Among 11 crystals that contain hafnium, we look for a formation energy of −1.0301 eV/atom, allowing a tolerance of 0.1000 eV/atom. The formation energy is computed with PBEsol in Quantum ESPRESSO, one candidate at a time. As a guide, the known values of the mean atomic mass are listed below for each candidate.

```
candidate   structure  mean atomic mass (u)
Hf6C5            C2/m                   103
Sr3Hf2TaO9      P-3m1                    63
ZrHfTi2Se8       P422                    83
Sr2HfMnO6        I4/m                    50
ZrHfPb2O6       Fm-3m                    78
Zr3Hf2C2N3       Immm                    70
KHf2FeO6         Amm2                    55
HfTi5Ga4         P4/m                    70
ScHfCu2            Pm                    88
ZrHfNbMoO8         P2                    49
BaCaZrHfO6       Pmmm                    54
```

The choice of the next candidate follows a tendency seen in earlier results for crystals that contain hafnium, where a higher mean atomic mass mostly goes with a higher formation energy. For KHf2FeO6, the first candidate, the formation energy comes out as −2.5184 eV/atom. Because this is too low, the search moves to ZrHfPb2O6, a crystal with a higher mean atomic mass of 78 u. Its result is −2.5541 eV/atom. The calculation for ZrHfPb2O6 does not follow the rule of thumb, since the result moves away from the target. Other factors besides the mean atomic mass matter, so we continue. With the result below the target, we continue with Hf6C5, whose mean atomic mass is higher at 103 u. It gives −0.9893 eV/atom. This crystal is therefore the one that was sought, and the search ends after three runs.